### Memo: effective electron mass requirement and candidate selection among crystals of three elements

Question: which of 11 crystals of three elements has an effective electron mass of 0.083 mₑ, within 0.020 mₑ? The effective electron mass is calculated for one candidate at a time with PBEsol in VASP 6.6.1.

Known values of the band gap, from earlier calculations, are as follows.

```
candidate  structure  band gap (eV)
ZnSiN2          P3m1           0.72
B4AsP3           R3m           0.93
Ge2CO6          C222           3.45
Rb5Br2Cl3       Immm           4.41
LiAsSe2           Cm           0.37
LiH2N            I-4           3.24
LiAgCl2          R3m           2.22
Ca6GeO8        Fm-3m           2.71
Cs5KS6          Amm2           1.52
Lu2Cl3F3       P-6m2           4.37
CsZnAs         P-6m2           0.34
```

Guided by earlier results for crystals of three elements, where a larger band gap mostly came with a larger effective electron mass, the search picks candidates accordingly. First up is Ca6GeO8, at 0.409 mₑ. With the result too high, the search moves to ZnSiN2, whose band gap is 0.72 eV, a smaller value. It yields 0.230 mₑ. The value is above target. A smaller band gap should help, so CsZnAs (band gap 0.34 eV) was run next and gives 0.050 mₑ. Drawing a straight line through the last two points places the target near a band gap of 0.41 eV. LiAsSe2 (0.37 eV) is nearest among those left and gives 0.090 mₑ. This is the crystal the search was looking for, so it ends here.